Finding the strain along [010] under uniaxial stress at which the density of FeS2 (Pnnm) is 5.07 g/cm³, within 0.01 g/cm³, took several PBEsol calculations in Quantum ESPRESSO, which I describe below. Bear in mind that the calculations can be set up at -1.2, 0, +1.2 and +2.4 % and at no other settings.

The first run, at 0 %, gave 5.12 g/cm³. Since the value was too high and stretching a crystal usually lowers its density, the sensible next step was +2.4 %. It gave 5.02 g/cm³. On a straight line through the previous two points the target falls at about +1.2 %. Taking the nearest setting, +1.2 %, gave 5.07 g/cm³. Since this lies within the tolerance, the search was complete after three runs.